Which of 9 crystals of space group Pc has a minimum direct gap of 3.3 eV, within 0.1 eV? To answer this, the minimum direct gap was calculated for one candidate at a time with PBEsol in the unnamed code. Listed below is the mean nearest-neighbour distance for each candidate, as known from earlier calculations.

```
candidate,mean nearest-neighbour distance (Å)
PdPtCl4,2.2902
Mg2SiGeN4,1.8588
HfTiO4,1.9078
ZrTiO4,1.9086
MgZnSi2N4,1.8203
PdPtI4,2.6023
TaAlO4,1.8696
ZrSnO4,2.0337
PdPtBr4,2.4320
```

In earlier results for crystals of space group Pc, a larger mean nearest-neighbour distance usually came with a smaller minimum direct gap. Candidates were selected with this in mind.

First in line is PdPtCl4, yielding 1.2 eV. Since the value is below the target, the next choice is MgZnSi2N4, whose mean nearest-neighbour distance is smaller at 1.8203 Å. The result is 4.0 eV. A straight line through the last two results puts the target at a mean nearest-neighbour distance of about 1.9378 Å. Of the remaining candidates, ZrTiO4 comes nearest (1.9086 Å) and gives 3.0 eV. From a straight line through the two most recent results, the target corresponds to a mean nearest-neighbour distance of roughly 1.8821 Å. The nearest remaining candidate, TaAlO4 (1.8696 Å), gives 3.3 eV. Because this result lies within the tolerance, this crystal is the one sought, identified after four runs.